## The pressure at which BiFeO3 (R3c) reaches a target density

We determine the pressure at which BiFeO3 (R3c) has a density of 8.22 g/cm³. The tolerance is 0.03 g/cm³. Calculations use PET-OMat-S as implemented in UPET 0.3.1. Calculations are available only at 0, 2.5, 5, 7.5 and 10 GPa.

The first run, at 0 GPa, gives 8.03 g/cm³. The current result is too low. It is known that pressure raises the density. This points to 5 GPa, which yields 8.40 g/cm³. A linear estimate places the target near 2.6 GPa. The closest available setting is 2.5 GPa. The run gives 8.23 g/cm³. The target, 8.22 g/cm³, is thus met within the tolerance. In total the search took three runs.

The following table records each run in the sequence in which it was carried out.

```json
[
  {"pressure (GPa)": 0, "density (g/cm³)": 8.03},
  {"pressure (GPa)": 5, "density (g/cm³)": 8.40},
  {"pressure (GPa)": 2.5, "density (g/cm³)": 8.23}
]
```